Tuning the in-plane stress of GaSb (zinc blende) by biaxial strain in the (001) plane

The aim is to find the biaxial strain in the (001) plane at which GaSb (zinc blende) has an in-plane stress of 1.6 GPa, within 0.2 GPa. Method: HSE06 in VASP 6.6.1. Calculations can be done at -2, -1, +1 and +2 % and at no other setting.

At -2 % the result is -2.0 GPa. +1 % comes next, because more stretching needs more tensile stress and the value so far is too low. It gives 0.9 GPa. The last two results, joined by a straight line, hit the target at about +1.7 %. A run at +2 %, the nearest setting, gives 1.7 GPa. The result lies within the tolerance, so no further run is needed.